Finding the biaxial strain in the (10-10) plane at which Si3N4 (P6_3/m) reaches a target mean nearest-neighbour distance

Calculations with PBE in SIESTA are used to find the biaxial strain in the (10-10) plane at which the mean nearest-neighbour distance of Si3N4 (P6_3/m) equals 1.736 Å to within 0.002 Å. Only the settings -2, -1, 0, +1 and +2 % were available for the runs.

With 0 % as the first setting, the result is 1.750 Å. It is known that stretching a crystal usually moves its atoms apart. With the present value too high, the next run therefore uses -2 %, which yields 1.733 Å.

The results at -2 % and 0 % lie on either side of the target. A run at -1 %, between them, yields 1.742 Å. Between the neighbouring settings -2 % and -1 %, the results bracket the target of 1.736 Å without either falling inside the tolerance. The search therefore finds no suitable setting. Closest is -2 %, which gives 1.733 Å, and a straight line between the two results meets the target at about -1.7 %.